### Matching a required density within a set of crystals that contain rubidium

This search targets a density of 3.0 g/cm³ (within 0.2 g/cm³) among 11 crystals that contain rubidium. I calculate candidates one by one with PBE in GPAW.

The mean atomic mass is already known for every candidate and is listed below.

```
candidate           structure  mean atomic mass (u)
RbBi2             cubic Laves                167.81
Rb3NaLi4S4              P-43m                 36.28
RbCl                CsCl type                 60.46
RbTl2Bi               Heusler                175.80
RbTlSn2I6              P4/mmm                128.87
Rb2Na2PBr                P4mm                 54.63
Rb2HCl                 P4/mbm                 51.85
RbKMg4As2S2              C222                 43.58
Rb2InAuI6               Fm-3m                124.41
RbCa4AsO3               P-6m2                 40.97
RbCuF3       cubic perovskite                 41.20
```

I guide the selection by a trend seen in earlier results for crystals that contain rubidium: a higher mean atomic mass mostly comes with a higher density.

1. I begin with RbCa4AsO3 and find a density of 2.7 g/cm³.
2. The result falls short of the target. I therefore choose Rb2HCl, whose mean atomic mass is higher at 51.85 u, and obtain 2.9 g/cm³.

This crystal matches the target of 3.0 g/cm³ within the tolerance, so it is the one I was looking for. The search took two runs.